# Choice of pressure for a required density in PdSb (NiAs type)

We need the pressure that brings the density of PdSb (NiAs type) to 9.696 g/cm³, within 0.010 g/cm³. Runs are made with PBEsol in VASP. Results can be obtained only for 0, 1, 2 and 4 GPa.

The first run is at 0 GPa. It gives 9.409 g/cm³. It is known that pressure raises the density. The value is too low, so 2 GPa is the next setting. It gives 9.559 g/cm³. The last two points, joined by a straight line, hit the target near 3.8 GPa. Next run: 4 GPa. Result: 9.699 g/cm³. The target was 9.696 g/cm³. This result is within the tolerance, so the search stops.